The question is which share of Ta replaced by Nb gives TaB (rock salt) a lattice parameter a of 4.577 Å, to within 0.001 Å. I answered it with HSE06 calculations in the unnamed code. Runs are only available at 0, 25, 50, 75 and 100 %.

At 50 % the result is 4.582 Å. That is too high, and one run doesn't tell which way to go, so I tried 100 %: 4.587 Å. Wrong way. Going to the other side, 0 % gives 4.577 Å. That meets the target of 4.577 Å within the tolerance, so no further runs are needed.